At which biaxial strain in the (110) plane does the mean nearest-neighbour distance of BeO (zinc blende) reach 1.6602 Å, within 0.0009 Å? Calculations with SevenNet-0 in SevenNet 0.13.0 answer this. Results can be obtained at -1, 0, +1 and +2 % only.

The first run is at 0 % and gives 1.6556 Å. So far the value is too low. It is known that stretching a crystal usually moves its atoms apart. This points to +1 % as the next setting. The result is 1.6578 Å. A straight line through the last two runs reaches the target near +2.1 %. The nearest available setting is +2 %, which gives 1.6600 Å. This lies within the tolerance. The search ends after three runs.